## How to search films that contain tungsten for a target density of states near the Fermi level

The task is to pick, from 9 films that contain tungsten, a crystal whose density of states near the Fermi level is 0.61 states/eV per atom, give or take 0.02 states/eV per atom. Each candidate is calculated in turn with PBEsol, using VASP.

Here are the candidates together with their mean nearest-neighbour distances, taken from earlier calculations.

```
candidate	crystal structure	film	mean nearest-neighbour distance (Å)
RuWO4(100)	Cmmm	10.2 Å	1.92
WMoN(100)	I-4m2	4.2 Å	2.08
TiW(010)	Cmmm	6.8 Å	2.68
Ta2WMoSi8(010)	Cmm2	12.0 Å	2.54
WMo5(100)	P2/m	10.9 Å	2.58
Nb2WMo2(0001)	R-3m	9.2 Å	2.62
Ta3W3Se2O10(100)	–	10 Å, Se at the surface	2.06
Ta3W3S2O10(100)	–	10 Å, S at the surface	2.04
WMoSi4(100)	Cmmm	9.0 Å	2.53
```

Among films that contain tungsten, a larger mean nearest-neighbour distance mostly goes together with a higher density of states near the Fermi level, as earlier results show. This gives us a useful hint for choosing the next candidate.

We begin the search with Ta2WMoSi8(010). The result is 0.46 states/eV per atom. Too low, so next comes TiW(010) with a larger mean nearest-neighbour distance of 2.68 Å, giving 1.54 states/eV per atom. A linear estimate from the last two results suggests a mean nearest-neighbour distance of about 2.56 Å. Among the crystals still left, WMo5(100) is nearest, at 2.58 Å. Its result is 0.62 states/eV per atom. This matches the target of 0.61 states/eV per atom, so this crystal is the one we were looking for. The search took three runs.